The search looks among 9 films that contain sulfur for one with an electron affinity of 4.1 eV, within 0.1 eV. Candidates are calculated one by one with PBEsol in PySCF 2.15.1. Geometries were taken from a prior relaxation with r2SCAN.

The table lists the band gap of each candidate from earlier calculations.

| candidate | crystal structure | film | band gap (eV) |
|---|---|---|---|
| ZnPbS2(11-20) | R3m | 3.9 Å | 2.0 |
| PtS(101) | P4_2/mmc | 12.1 Å | 0.3 |
| PbSnS2(010) | Amm2 | 8.1 Å | 1.0 |
| KInS2(11-20) | R-3m | 7.9 Å | 2.3 |
| Zr2HfS6(10-10) | P-3m1 | 8.1 Å | 1.2 |
| Li2S(110) | antifluorite | 4.0 Å | 3.6 |
| Cd3Se2S(010) | Cmc2_1 | 3.7 Å | 1.9 |
| Cd2SeS(10-10) | P6_3mc | 11.0 Å | 0.9 |
| SnPb4Se3S2(11-20) | R-3m | 8.5 Å | 0.9 |

Earlier results for films that contain sulfur show that those with a larger band gap mostly have a smaller electron affinity. This trend guided the choice of candidates.

The first candidate is ZnPbS2(11-20), with an electron affinity of 3.3 eV.

Since the value is below the target, PbSnS2(010) is chosen for its smaller band gap of 1.0 eV. Its result is 4.1 eV.

This is the crystal that was looked for, and the search ends.